### Searching films that contain silicon for a wanted ionisation energy

Our task is to find, among 9 films that contain silicon, a crystal whose ionisation energy is 4.6 eV, within 0.1 eV. We use revTPSS in VASP and calculate one candidate after another. Keep in mind that the structures were first relaxed with r2SCAN, and only then were the values calculated with another method. Here is the band gap for each candidate, as found in earlier calculations:

```
candidate        crystal structure             film  band gap (eV)
HfSiO4(100)                P-42_1m            9.0 Å            4.8
Si3Ge2Sn(11-20)               P3m1  8.1 Å, H-capped            1.2
MgSiO3(0001)                   R-3            9.1 Å            4.1
LiSi2N3(110)                Cmc2_1            9.2 Å            3.8
Si3As3N(0001)               P6_3/m            9.6 Å            1.2
Y2Si2O7(010)                P2_1/c           16.2 Å            4.5
SiO2(100)                   rutile            6.3 Å            5.0
SiGeO4(001)                P-42_1m            5.6 Å            3.2
Li2SiO3(110)                Cmc2_1            4.7 Å            4.1
```

Earlier results tell us something useful about films that contain silicon: when the band gap is larger, the ionisation energy is mostly higher as well. This guides which candidate we pick.

For HfSiO4(100), the first one we try, the ionisation energy is 7.4 eV. Too high. So we look for a smaller band gap and choose Si3Ge2Sn(11-20), at 1.2 eV. Its result is 4.6 eV. So this is the crystal we were looking for, and the search stops here after two runs.